### The density of ScInO3 (R-3) versus the biaxial strain in the (0001) plane, and where it meets the target

Here the goal is a density of 5.216 g/cm³ for ScInO3 (R-3), within 0.006 g/cm³, and the setting to vary is biaxial strain in the (0001) plane. All runs use PBEsol in VASP. As for the grid, it covers -1, -0.5, 0, +0.5 and +1 % and nothing in between, since no other settings could be run.

A first run at 0 % yields 5.282 g/cm³. Given that stretching a crystal usually lowers its density and that the result is too high, +0.5 % is next. That run returned 5.251 g/cm³.

Drawing a straight line through the last two points puts the target near +1.06 %. At +1 %, the closest setting available, the result is 5.220 g/cm³. That is within tolerance of the target, so the search stops here.